Among 9 point defects in crystals that contain arsenic, we look for one whose change in volume per atom lies within 0.10 % of 2.80 %. The calculations use tblite at the GFN1-xTB level, one candidate at a time. The distance to the site's neighbours of each candidate is known from earlier calculations and is listed below.

\begin{tabular}{lrrr}
\hline
candidate & crystal structure & defect & mean distance to neighbours (Å) \\
\hline
Al4AsP3 & Amm2 & 6.25\% Pb & 2.764 \\
AlGaAsP & Pmm2 & 12.5\% Zn & 2.542 \\
AlGa4As5 & I-4 & Pb-doped, cell of 40 atoms & 2.789 \\
In4As3P & P-42m & Sn-doped, +1.6\% biaxial strain in the (001) plane, cell of 32 atoms & 2.782 \\
Al2Ga2SbAs3 & Amm2 & Cd-doped, cell of 48 atoms & 2.712 \\
GaIn4As3P2 & R3m & 25\% Te & 2.864 \\
Al3Ga3As4P2 & P3m1 & 16.7\% Mg & 2.531 \\
Al3InAs2P2 & Pm & S-doped, +2.4\% biaxial strain in the (001) plane, cell of 32 atoms & 2.498 \\
Ga3AlAs4 & Cm & Cd-doped, cell of 32 atoms & 2.685 \\
\hline
\end{tabular}

The search draws on a trend seen in earlier results for point defects in crystals that contain arsenic, where a larger distance to the site's neighbours mostly comes with a larger change in volume per atom. For the first candidate, Cd-doped Al2Ga2SbAs3, the result is 1.07 %. The last result is short of the target, so the search moves to GaIn4As3P2 with 25% Te, which has a larger distance to the site's neighbours (2.864 Å). It returns 3.42 %. A linear estimate from the last two results suggests a distance to the site's neighbours of roughly 2.824 Å. The nearest remaining candidate is Pb-doped AlGa4As5, at 2.789 Å, which yields 3.21 %. As the value exceeds the target, a crystal with a smaller distance to the site's neighbours is chosen next. This is Al4AsP3 with 6.25% Pb, at 2.764 Å, and the result is 2.79 %. The value is close enough to 2.80 %, so this is the crystal required.